# Finding a crystal with a given Sommerfeld coefficient among crystals that contain cobalt

Question: which of 13 crystals that contain cobalt has a Sommerfeld coefficient of 10.285 mJ/(K²·mol of atoms), within 0.900 mJ/(K²·mol of atoms)? The Sommerfeld coefficient is calculated for one candidate at a time with PBEsol+DMFT in w2dynamics 1.1.5 on the bands of Quantum ESPRESSO 7.5. Before these calculations, each structure was relaxed with r2SCAN. The calculations assume a paramagnet at 600 K.

Earlier calculations give the following maximum instantaneous d-shell moment for the candidates.

| candidate | structure | max. instantaneous moment of a d shell (μB) |
|---|---|---|
| CoSi | CsCl type | 1.32 |
| Al5Co2NiIr2 | P2/m | 1.34 |
| Co4CuPt3O8 | R-3m | 1.05 |
| In4CoPd | P4/mmm | 1.43 |
| TiAl5Co | P4/mmm | 1.66 |
| Co2B | I4/mcm | 1.49 |
| CoN | zinc blende | 1.64 |
| CoNiSi2 | Pmc2_1 | 1.32 |
| InCo3C | Pm-3m | 1.45 |
| CoCu | CsCl type | 1.70 |
| CoSi2 | fluorite | 1.27 |
| CoPt | P4/mmm | 1.85 |
| ScCo | CsCl type | 1.40 |

The choice of candidate relies on earlier results for crystals that contain cobalt, in which a larger maximum instantaneous d-shell moment mostly came with a larger Sommerfeld coefficient. For CoSi, calculated first, the result is 3.338 mJ/(K²·mol of atoms). A larger maximum instantaneous d-shell moment should raise the result. Candidate Co2B (1.49 μB) gives 10.671 mJ/(K²·mol of atoms). This crystal meets the target within tolerance, found after two runs. End of search.